## Screening films with (11-20) faces for a given ionisation energy

I went looking among 14 films with (11-20) faces for one with an ionisation energy of 5.427 eV (tolerance 0.100 eV), running GPAW with HSE06@PBE on one candidate after another. The atomic positions and cells were taken from a prior PBEsol relaxation. The table below lists the band gap of each candidate, which I took from earlier calculations.

| candidate | crystal structure | film | band gap (eV) |
|---|---|---|---|
| LaLuY2O6(11-20) | P3m1 | 3.7 Å | 4.34 |
| InN(11-20) | – | 7 Å, In at the surface | 1.06 |
| Cd2TeSe(11-20) | P3m1 | 4.4 Å | 2.93 |
| AlIn3P4(11-20) | P3m1 | 4.1 Å | 2.75 |
| GaInN2(11-20) | R3m | 10.1 Å | 1.51 |
| AlInAs2(11-20) | R3m | 4.2 Å | 2.38 |
| AlInSe3(11-20) | R3c | 6.6 Å | 1.54 |
| CaMgS2(11-20) | R-3m | 7.7 Å | 3.31 |
| Ga3AsP2(11-20) | P3m1 | 7.8 Å | 1.77 |
| CsBiF6(11-20) | R-3 | 4.0 Å | 5.68 |
| AlGaInAs3(11-20) | P3m1 | 6.2 Å | 0.90 |
| MgCdTeS(11-20) | P3m1 | 6.5 Å | 2.85 |
| Al2O3(11-20) | R-3c | 9.5 Å | 5.04 |
| ZnSe(11-20) | wurtzite | 6.0 Å | 3.33 |

For films with (11-20) faces, previous results suggest that a larger band gap tends to mean a higher ionisation energy, and I picked candidates accordingly. The first candidate was Al2O3(11-20). Its ionisation energy is 8.293 eV. That was too high. I tried AlInAs2(11-20) next, with a band gap of 2.38 eV, which is smaller, and found 5.755 eV. A linear estimate from the two latest results gives a band gap near 2.04 eV. I picked Ga3AsP2(11-20), whose band gap of 1.77 eV is closest, and found 5.633 eV. The result exceeded the target, and a candidate with a smaller band gap was chosen, AlInSe3(11-20) at 1.54 eV. This gave 6.213 eV. This didn't follow the rule: AlInSe3(11-20) took me further from the target. Evidently band gap doesn't decide everything, so I continued. Since the result exceeds the target, we turn to a smaller band gap and take AlGaInAs3(11-20), with 0.90 eV, which gives 5.477 eV. So this is the crystal I was looking for, and I stopped after five runs.